For TiSnPb2O6 (P4mm), the question is which pressure gives a mean nearest-neighbour distance of 2.058 Å, within 0.002 Å. Calculations with LDA, run in SIESTA, are used to answer it. Keep in mind that runs exist only for 0, 3, 6 and 12 GPa, so the answer must be one of these settings.

At 0 GPa, the starting point, the result is 2.069 Å.
The value so far is too high. Since pressure usually brings the atoms closer together, the next setting to try is 3 GPa, which gives 2.066 Å.
A linear estimate from the last two results puts the target near 11.0 GPa. We run the closest available setting, 12 GPa, and obtain 2.052 Å.
From the last two runs, a linear estimate places the target at roughly 8.1 GPa. The next run is at 6 GPa, the closest available setting, and yields 2.062 Å.
The target of 2.058 Å lies between the results for 6 GPa and 12 GPa, which are neighbouring settings, but neither result is within the tolerance. The closer of the two is 6 GPa, at 2.062 Å. A straight line between the two results reaches the target at about 8.4 GPa.

The complete set of runs described here is given in the table that follows, in chronological order.

```
pressure (GPa)  mean nearest-neighbour distance (Å)
0                                             2.069
3                                             2.066
12                                            2.052
6                                             2.062
```